# Shear strain between [0001] and [11-20] as a control on the mean nearest-neighbour distance of AlInSbAs (R3m)

Calculations with PBEsol in VASP serve to locate the shear strain between [0001] and [11-20] at which AlInSbAs (R3m) reaches a mean nearest-neighbour distance of 2.6020 Å, within 0.0004 Å. The available settings were limited to 0, +2.25, +4.5 and +6.75 %.

Starting at 0 %, the calculation gives 2.6111 Å. Starting at the edge of the range produced a result that was too high. The search therefore continues on the one remaining side with +2.25 %, for which the calculation gives 2.6078 Å. The last two runs, joined by a straight line, point to about +6.2 %. The run is made at +6.75 %, the nearest available setting, with a result of 2.6023 Å. This meets the target of 2.6020 Å: at +6.75 %, the value is 2.6023 Å, after three runs.